Among 13 crystals that contain hafnium, which one has a formation energy of −0.6590 eV/atom, to within 0.0900 eV/atom? Candidates are calculated one after the other with PBEsol in VASP.

Earlier calculations provide the mean nearest-neighbour distance for every candidate, as summarised in the following table.

| candidate | structure | mean nearest-neighbour distance (Å) |
|---|---|---|
| ZrHf2CN2 | C2 | 2.256 |
| HfAl2PbO6 | P4/mmm | 1.979 |
| Hf4SiN3 | P6_3/mmc | 2.298 |
| Hf3Sb2S3 | P-62m | 2.597 |
| HfNb2CN2 | I4/mmm | 2.204 |
| HfSi3O8 | Immm | 1.808 |
| HfTaNb2C4 | R3m | 2.232 |
| Ba4Zr2HfTiO12 | I4/mmm | 2.199 |
| HfWSi2 | Pmc2_1 | 2.527 |
| Hf3CN2 | P2/m | 2.253 |
| HfAlNi | P-62m | 2.541 |
| HfTi2NbN4 | P4mm | 2.105 |
| HfTiNbN3 | P3m1 | 2.164 |

In earlier results for crystals that contain hafnium, those with a larger mean nearest-neighbour distance have mostly shown a higher formation energy. The search makes use of this relation when selecting candidates.

1. The first candidate is ZrHf2CN2, whose formation energy comes out as −1.7007 eV/atom.
2. As the result is too low, a candidate with a larger mean nearest-neighbour distance is taken next. For HfAlNi (2.541 Å), the calculation gives −0.6601 eV/atom.

With this result the search is complete after two runs. The crystal matches −0.6590 eV/atom within the tolerance.